At which pressure does the density of Ca2N (R-3m) come to 2.248 g/cm³, within 0.010 g/cm³? Calculations with PBE in VASP 6.6.1 answer the question. Runs exist only at the following settings: 0, 1.5, 3 and 4.5 GPa.

The first run, at 0 GPa, gives 2.159 g/cm³. So far the result is too low. Because pressure raises the density, the next run uses 3 GPa and obtains 2.337 g/cm³. Drawing a straight line through the last two results, we expect the target at about 1.5 GPa. The run at 1.5 GPa, the nearest option, yields 2.254 g/cm³. This value falls within the tolerance of the target, so the search ends here after three runs.